# Selection of a crystal from crystals of space group Fm-3m that contain oxygen by its linear thermal expansion coefficient at 300 K

Among 8 crystals of space group Fm-3m that contain oxygen, one with a linear thermal expansion coefficient at 300 K of 8.83 ×10⁻⁶/K (within 0.10 ×10⁻⁶/K) is sought. Candidates are calculated one after the other with PBEsol in VASP.

The following table lists the previously calculated shear modulus of each candidate.

```
candidate  shear modulus (GPa)
Ba2ZnWO6                  62.7
Ba2NbAlO6                104.4
Ba2TiSnO6                103.5
Ba2TiNbO6                106.8
Sr6SnPbO2                 38.5
Ba2ZrTiO6                105.4
Ba2ZnMoO6                 63.4
Ba2HfTiO6                109.8
```

For crystals of space group Fm-3m that contain oxygen, earlier results show that a higher shear modulus mostly goes with a smaller linear thermal expansion coefficient at 300 K. This was used to guide the choice.

For Ba2TiNbO6, taken as the first candidate, 8.18 ×10⁻⁶/K is obtained.

Too low a value is obtained, so the search moves to a lower shear modulus. Ba2TiSnO6, at 103.5 GPa, gives 9.16 ×10⁻⁶/K.

As the result is above the target, Ba2ZrTiO6 was chosen next for its higher shear modulus (105.4 GPa). This gives 8.84 ×10⁻⁶/K.

This crystal meets the tolerance and is the one that was looked for.